For Si3Sn2Pb3 (R3m), an in-plane stress of 0.957 GPa is wanted, within 0.200 GPa. The biaxial strain in the (0001) plane that gives it is found from PET-MAD-S 1.6 calculations in UPET. The runs are limited to -2, -1, +1 and +2 %.

The search is started at +2 %. The result is 1.782 GPa.

+1 % is chosen next. The reason is that the current value is too high and more stretching needs more tensile stress. The run at +1 % gives 0.921 GPa.

The tolerance is met, so no further runs are needed.